The goal is the biaxial strain in the (001) plane at which RbMnCuS2 (I-4m2) has a density of 4.19 g/cm³, to within 0.01 g/cm³. Each run uses PBE in VASP. Runs are possible only at -4.5, -3, -1.5 and 0 %.

At 0 %, the result is 4.02 g/cm³. So far the result is too low. We know that stretching a crystal usually lowers its density. That points to −3 %, which gives 4.18 g/cm³. This meets the target, 4.19 g/cm³, within the tolerance. The search took two runs.